The task in this exercise is to find the biaxial strain in the (001) plane that brings the volume per atom of PtSi (Pnma) to 15.02 Å³, to within 0.03 Å³, using PET-OMAD-S as implemented in UPET. Calculations are available only at the following settings: -2, -1, 0, +1 and +2 %.

At 0 %, the first result is 14.87 Å³. The value so far is too low. Because stretching a crystal usually gives it more volume, the next setting should lie on the side this indicates, so we try +2 %. It gives 15.19 Å³. The linear estimate from the last two runs is about +0.9 %. Taking the nearest setting, +1 %, we find 15.03 Å³. That value lies close enough to the target of 15.02 Å³, and the search stops after three runs.